At which pressure does the lattice parameter b of N (C2/c) come to 3.464 Å, within a tolerance of 0.030 Å? This is established through calculations with rVV10 using the unnamed code. Results can be obtained at 0, 4, 6 and 8 GPa, and at no other settings.

A first calculation is carried out at 0 GPa and returns 3.960 Å. The result so far is too high. The relation that pressure usually shortens the lattice parameters determines the side on which the search continues, and the calculation at 4 GPa yields 3.482 Å. The target is thereby reached within the tolerance, and the search closes after two runs.